Search over biaxial strain in the (001) plane for a target volume per atom in AlGaNi6 (P4/mmm)

We search for the biaxial strain in the (001) plane at which the volume per atom of AlGaNi6 (P4/mmm) reaches 11.197 Å³ within 0.020 Å³, using PET-OMat-S calculations in UPET. The available settings are limited to -3, -1.5, 0, +1.5 and +3 %.

The search begins at +1.5 %, which gives 11.441 Å³. The current value is too high. Since stretching a crystal usually gives it more volume, the next run uses −1.5 % and gives 11.191 Å³. This lies within the tolerance of the target, and the search ends here. Interpolation between the runs gives about −1.43 % as the setting for exactly 11.197 Å³.